**Screening crystals that contain sodium for a chosen band gap**

Among 10 crystals that contain sodium, we are looking for one with a band gap of 1.94 eV, within 0.30 eV. We compute the band gap for one crystal after another, using PBE in FLEUR. These calculations use structures that were relaxed with a different method, PBEsol. Here is the mean atomic mass of each candidate, known before the search starts.

```json
[
  {"candidate": "NaIn2", "structure": "P6/mmm", "mean atomic mass (u)": 84.21},
  {"candidate": "K2NaAlF6", "structure": "Fm-3m", "mean atomic mass (u)": 24.22},
  {"candidate": "KNaI2", "structure": "R-3m", "mean atomic mass (u)": 78.97},
  {"candidate": "NaLaPb2O6", "structure": "I-42m", "mean atomic mass (u)": 67.23},
  {"candidate": "Cs2NaF3", "structure": "P-3m1", "mean atomic mass (u)": 57.63},
  {"candidate": "Na2HCl", "structure": "R-3m", "mean atomic mass (u)": 20.61},
  {"candidate": "NaLaPd10", "structure": "P6/mmm", "mean atomic mass (u)": 102.18},
  {"candidate": "NaHF2", "structure": "R-3m", "mean atomic mass (u)": 15.50},
  {"candidate": "NaNiO2", "structure": "P6_3/mmc", "mean atomic mass (u)": 28.42},
  {"candidate": "NaBiS2", "structure": "I4_1/amd", "mean atomic mass (u)": 74.02}
]
```

To choose the next candidate, we lean on earlier results for crystals that contain sodium, which show that those with a higher mean atomic mass mostly have a smaller band gap. Our first choice is K2NaAlF6, and we get 7.19 eV. Too high. KNaI2, whose mean atomic mass is 78.97 u, is higher in mean atomic mass and gives 3.84 eV. The result exceeds the target, so a higher mean atomic mass is needed. NaLaPd10 has 102.18 u and gives 0.00 eV. Linearly, the last two results point to a mean atomic mass near 90.45 u. The closest candidate still open is NaIn2 at 84.21 u, which gives 0.00 eV. Here is where the search stops. The rule that guided us, together with everything computed so far, puts the mean atomic mass we need somewhere between 78.97 u and 84.21 u, and none of the remaining candidates lies in that range. The nearest result came from KNaI2, with 3.84 eV, compared with the target of 1.94 eV.